The task is to determine the biaxial strain in the (100) plane that brings the in-plane stress of Li3PO4 (Pmn2_1) to 1.1 GPa, allowing a deviation of 0.2 GPa. Each run is a PET-MAD-S 1.6 calculation in UPET. Consider only -1.5, -0.75, +0.75 and +1.5 %, since runs at any other setting are not possible here.

The run at -1.5 % returns -2.0 GPa. With the value too low, the next setting is chosen on the side indicated by the fact that more stretching needs more tensile stress. This is +0.75 %, and the result is 1.1 GPa. With 1.1 GPa at +0.75 %, the search is complete after two runs.